The task is to find the biaxial strain in the (0001) plane at which the volume per atom of CaCd2P2 (P-3m1) reaches 21.5 Å³, within 0.1 Å³. Calculations with LDA in Quantum ESPRESSO 7.5 answer it. The search is limited to -2, -1, 0, +1 and +2 %. Runs cannot be made at any other setting.

The first run is at 0 %. It gives 20.9 Å³. The value so far is too low. It is known that stretching a crystal usually gives it more volume. The next setting is therefore +1 %. It gives 21.2 Å³. A linear estimate from the last two runs points to about +2.0 %. The closest setting that can be used is +2 %. The result there is 21.5 Å³. That is close enough to 21.5 Å³. No further runs are needed.